Using r2SCAN in GPAW, we vary the strain along [001] under uniaxial stress for PdPt3Si2Ge2 (Pm) until its density comes to 11.79 g/cm³, within 0.01 g/cm³. Runs are possible only at the following settings: -0.8, 0, +0.8 and +1.6 %.

At +1.6 %, the first result is 11.70 g/cm³.

So far the result is too low, and stretching a crystal usually lowers its density. That points to +0.8 % as the next setting. It gives 11.73 g/cm³.

A straight line through the two latest results hits the target at about -0.80 %. The closest setting is -0.8 %, with a result of 11.79 g/cm³.

The result lies within the tolerance, and the search is done after three runs.